Density of states near the Fermi level across crystals that contain cobalt

The question is which of 12 crystals that contain cobalt has a density of states near the Fermi level of 0.67 states/eV per atom, within 0.02 states/eV per atom. I calculated the density of states near the Fermi level for one candidate at a time, with r2SCAN in VASP. I took structures that had already been relaxed with PBE. Each candidate's mean atomic mass is already available. I list them below.

```
candidate,structure,mean atomic mass (u)
Co2NiSi6,P-3m1,38.3
TiTaCo2,P4/mmm,86.7
CoIr,R-3m,125.6
Co4N,Pm-3m,49.9
Co2PdPtSi2,P-4m2,79.3
CoMo2,fluorite,83.6
CoAgSi2,Pmn2_1,55.7
CoMo3,P4/mmm,86.7
VCo2Sn,Heusler,71.9
TiAlCoNi,P4mm,48.1
TaAlCoNi,P4mm,81.4
TiAl5CoMo,P4/mmm,42.2
```

Earlier results for crystals that contain cobalt show that those with a higher mean atomic mass mostly have a higher density of states near the Fermi level. I used that to choose among the candidates.

The search began with CoMo3. That gives 0.73 states/eV per atom. That is too high. So the next candidate has a lower mean atomic mass: Co2PdPtSi2, at 79.3 u. It gives 0.47 states/eV per atom. From the last two runs, a linear estimate gives a mean atomic mass of roughly 85.0 u. CoMo2 has 83.6 u, the nearest of those left. The result is 0.96 states/eV per atom. The value is too high. Next came TaAlCoNi, with a lower mean atomic mass of 81.4 u. That gives 0.68 states/eV per atom. That matches the target of 0.67 states/eV per atom. The search ends with this crystal, after four runs.